Matching of a target net spin moment per atom within a set of single layers

A net spin moment per atom of 0.453 μB, within 0.020 μB, is sought among 9 single layers. For this purpose, the candidates are calculated individually with FLEUR at the WC level. Structural relaxation was carried out with PBEsol before the calculations reported here. For each candidate, the density of states near the Fermi level has been obtained in earlier calculations. These values are collected in the table below.

```
candidate  DOS within 0.2 eV of the Fermi level (states/eV per atom)
CoPd5Br2                                                         1.2
TaCrSe4                                                          0.4
CrTe2                                                            0.6
TaCrTe4                                                          0.4
VSnSe2S2                                                         0.4
TaCrS4                                                           0.5
Cr3Se4                                                           0.5
TiCoBr2O2                                                        0.3
CrFeO4                                                           1.1
```

The choice of the next candidate was guided by earlier results for single layers, according to which the net spin moment per atom mostly rises with the density of states near the Fermi level.

1. For VSnSe2S2, the first candidate, the net spin moment per atom is calculated to be 0.087 μB.
2. As the value falls short of the target, a candidate with a higher density of states near the Fermi level is chosen, namely TaCrS4 (0.5 states/eV per atom), which yields 0.445 μB.

As this value lies within the tolerance of the target, the search among the crystals was concluded with this candidate.